# Finding the share of Co replaced by Pt that sets the lattice parameter a of Ti3Co3Si2Ge (P-62m)

This search looks for the share of Co replaced by Pt at which the lattice parameter a of Ti3Co3Si2Ge (P-62m) comes to 6.217 Å, within 0.020 Å. Each run uses PBEsol in VASP 6.6.1. Only the values 0, 33.3, 66.7 and 100 % can be sampled in the calculations.

We start at 33.3 %. The result is 6.131 Å. This is too low. One run does not show which way to go, so a second run is made at 0 %. It gives 5.976 Å. A linear estimate from the last two runs puts the target near 52 %. The closest setting is 66.7 %. It gives 6.227 Å. This result lies close enough to the target of 6.217 Å. The search stops after three runs.